I searched for the strain along [010] under uniaxial stress that gives MgGeN2 (Pna2_1) a volume per atom of 12.11 Å³, accepting a deviation of 0.01 Å³. All runs used PET-OMat-S with UPET. No settings other than 0, +1, +2 and +3 % can be used for the runs.

At 0 %, the calculation gives 12.09 Å³.

At this point the result is too low. It is known that stretching a crystal usually gives it more volume, so the search moves to +1 %. This gives 12.14 Å³. The target of 12.11 Å³ falls between the results obtained at the neighbouring settings 0 % and +1 %. Neither is within the tolerance, so no setting is found. The closest result is the one for 0 %, namely 12.09 Å³. A linear estimate between the two points gives about +0.4 %.